Which of 12 crystals of three elements has a minimum direct gap of 3.237 eV, within 0.100 eV? The minimum direct gap is calculated with WC in FLEUR MaX-R8.1 for one candidate at a time. Relaxation of the crystal structures had been done with PBE before the present calculations.

The candidates and their known mean atomic masses are as follows.

```
candidate         mean atomic mass (u)
LiYF4 (R-3m)                      28.6
CdPbSe2 (P3m1)                   119.4
Mg3ZnO4 (P4/mmm)                  25.3
NaBiO3 (R-3)                      56.0
MgZnTe2 (P3m1)                    86.2
ZrHfO4 (I4_1/a)                   55.6
ScInO3 (R3c)                      41.6
MgZnO2 (Pmn2_1)                   30.4
Pb3Te2S (P-3m1)                  151.5
ZrTiO4 (P-4m2)                    33.8
ZnAl2S4 (spinel)                  35.4
SrMgS2 (R-3m)                     44.0
```

Since earlier results for crystals of three elements mostly pair a higher mean atomic mass with a smaller minimum direct gap, the candidates are chosen accordingly.

NaBiO3 is taken first, with a result of 1.217 eV. Since the value is too low, Mg3ZnO4 is chosen next for its lower mean atomic mass of 25.3 u. It yields 3.229 eV. It is thus the crystal that was looked for.